Question: at which strain along [001] under uniaxial stress does the minimum optical phonon frequency of TiO2 (I4_1/amd) reach 223.0 cm⁻¹, within 0.5 cm⁻¹? We answer this with Buckingham calculations in LAMMPS. Runs can be done at -2.4, -1.2, 0, +1.2 and +2.4 % and nowhere else. Any answer has to come from one of these settings.

At 0 %, the first calculation gives 225.7 cm⁻¹. The value is above the target. To find the direction, a second run is made at -2.4 %. The result is 229.9 cm⁻¹. A straight line through the last two runs reaches the target at about +1.5 %. The nearest available setting is +1.2 %, which gives 223.3 cm⁻¹. That is close enough to 223.0 cm⁻¹. We stop after three runs.